Using PBE0 in VASP 6.6.1, I look for the share of B replaced by Al at which BP (wurtzite) reaches a band gap of 2.77 eV, within 0.05 eV. All calculations start from structures relaxed with PBE. I can run calculations only at the following settings: 0, 50, 83.3 and 100 %.

I start at 0 % and obtain 2.46 eV.

My first run used the setting at one end of the range, and its result came out too low. That leaves only settings on one side, so I ran 83.3 % next, which gives 2.79 eV.

That is within the tolerance, so the search ends here.

Between the runs, an interpolation puts the exact value of 2.77 eV at about 78.3 %.